ScAl2GaO6 (R3): biaxial strain in the (0001) plane needed for a given volume per atom

ScAl2GaO6 (R3), volume per atom. Want 9.600 Å³, within 0.020 Å³. Will scan biaxial strain in the (0001) plane. PBEsol calculations in VASP 6.6.1. Settings are limited to -2, -1, 0, +1 and +2 %. Other values cannot be run.

Run 1, at 0 %, gives 9.478 Å³. So far the value is too low. We know that stretching a crystal usually gives it more volume. That points to +1 %, which gives 9.600 Å³. Close enough to 9.600 Å³. Search done after two runs.